### The pressure at which HfTi2NbN4 (P2/m) reaches a chosen mean nearest-neighbour distance

The task is to find the pressure at which HfTi2NbN4 (P2/m) has a mean nearest-neighbour distance of 2.130 Å, to within 0.002 Å. The mean nearest-neighbour distance is calculated with PW91 in SIESTA. We are restricted to runs at 0, 4, 8, 12 and 16 GPa.

At 12 GPa, the first calculation gives 2.140 Å. It is known that pressure usually brings the atoms closer together. Since the value so far is too high, this points the search toward 16 GPa, and that setting gives 2.131 Å. This meets the target of 2.130 Å within the tolerance, and the search ends.